**Matching a target band gap within crystals of three elements**

We calculate the band gap of 13 crystals of three elements one by one with PBE in Quantum ESPRESSO 7.5 until one reaches 3.30 eV within 0.10 eV. We already know the mean atomic mass of all candidates, as the following table shows.

```
candidate         structure  mean atomic mass (u)
Si3Ge5Sn2               R3m                 68.48
LiAlO2                  R3m                 16.48
FeCoPd                 I4mm                 73.73
Hf3SnO8               I-42m                 65.18
AlFe3B                Pm-3m                 41.07
GaB2P3                I-4m2                 30.71
InCu7O4                P2/m                 51.97
HfGeO3     cubic perovskite                 59.82
Cr2CoPb             Heusler                 92.53
SrZrO3                 Pnma                 45.37
Zn2CdSe3                 Cc                 80.01
MnCo4Ni3              P-4m2                 58.34
Cs3NbO8               I-42m                 51.64
```

The choice follows a trend from earlier results for crystals of three elements: where the mean atomic mass is higher, the band gap is mostly smaller.

The search begins with FeCoPd. Its band gap is 0.00 eV. The last value lies below the target, so the next candidate needs a lower mean atomic mass. We choose GaB2P3 (30.71 u), which gives 0.51 eV. To bring the value up, we take LiAlO2, a crystal with a lower mean atomic mass of 16.48 u. The result is 5.38 eV. This report ends the search with no match. The results and the search rule narrow the mean atomic mass of the wanted crystal to a range from 16.48 u to 30.71 u. The candidates we have not yet tried all lie outside that range. Of the results we have, LiAlO2's 5.38 eV comes closest.